Screening crystals that contain scandium for a target band gap

To find which of 11 crystals that contain scandium came to a band gap of 1.97 eV, within 0.10 eV, candidates were calculated singly in VASP 6.6.1 with r2SCAN. The geometries used here came from an earlier relaxation with PBEsol.

Below, the already known mean atomic mass is listed for every candidate.

```
candidate          mean atomic mass (u)
ScPO4 (I4_1/amd)                     23
Sc4In3N7 (Cm)                        44
ScBP2 (Amm2)                         29
ScGaO3 (P6_3/mmc)                    33
ScFe2 (P6_3/mmc)                     52
ScInO3 (R3c)                         42
ScNbSn4 (F222)                      102
ScNbGa2Sb2 (Amm2)                    87
YScAl2As4 (R-3m)                     61
ScBiN2 (C2/m)                        70
Y4Sc3GaN8 (P2/m)                     42
```

The search was guided by a trend seen earlier for crystals that contain scandium: where the mean atomic mass was higher, the band gap was mostly smaller.

The first candidate was ScNbGa2Sb2, whose band gap came out as 0.00 eV.

A candidate with a lower mean atomic mass was needed because the result was too low. YScAl2As4, with 61 u, gave 0.00 eV.

Since the value fell short of the target, the next candidate was ScGaO3, with a lower mean atomic mass of 33 u. Its result was 3.51 eV.

Taking a linear estimate through the two latest results, the target corresponded to a mean atomic mass of about 45 u. Sc4In3N7 came nearest with 44 u and gave 2.00 eV.

This was the crystal sought, and the search ended after four runs.